Using PBEsol+D3(BJ) in SIESTA, runs on InN (wurtzite) are made at several values of pressure until the volume per atom comes to 15.016 Å³, within 0.080 Å³. No settings other than 0, 5, 10, 15 and 20 GPa could be computed in this series.

The series began at 15 GPa, with a result of 14.164 Å³.

Since the value so far is too low and pressure lowers the volume per atom, the search continued with 10 GPa. This run gave 14.532 Å³.

A straight line through the last two runs reaches the target at about 3.4 GPa. The nearest available setting, 5 GPa, gave 14.996 Å³.

The target is thus met within the tolerance, and the search concludes.